Finding a target minimum direct gap among crystals that contain aluminium

The aim was to find which of 11 crystals that contain aluminium had a minimum direct gap of 0.822 eV, within 0.080 eV. The minimum direct gap was calculated for one candidate at a time with PW91 in SIESTA. For each candidate, the formation energy from earlier calculations is given here.

```
candidate           formation energy (eV/atom)
LiHf2AlO6 (Pmm2)                        -2.954
Li2Al3AgO6 (C2/m)                       -2.436
Al3Sb2P (I-4m2)                         -0.314
AlGaIn2N4 (I-4)                         -0.581
AlBP2 (R3m)                             -0.305
AlInO3 (R3c)                            -2.271
AlIn2SbN4 (I-4)                         -0.149
BaTiAl2O6 (P4/mmm)                      -2.662
BaHfAl2O6 (P4/mmm)                      -2.949
AlGaO3 (R-3c)                           -2.391
Al2O3 (C2/m)                            -3.032
```

Candidates were chosen using a trend seen in earlier results for crystals that contain aluminium, where a higher formation energy mostly came with a smaller minimum direct gap.

The first calculation, for Al2O3, gave a minimum direct gap of 4.685 eV.

The result was above the target, and the next candidate was chosen with a higher formation energy. This was AlIn2SbN4 (-0.149 eV/atom), which gave 0.484 eV.

A linear estimate from the last two results placed the target near a formation energy of -0.381 eV/atom. The closest remaining candidate was Al3Sb2P, at -0.314 eV/atom, which gave 0.868 eV.

The value was within the tolerance, so this crystal was taken as the result of the search.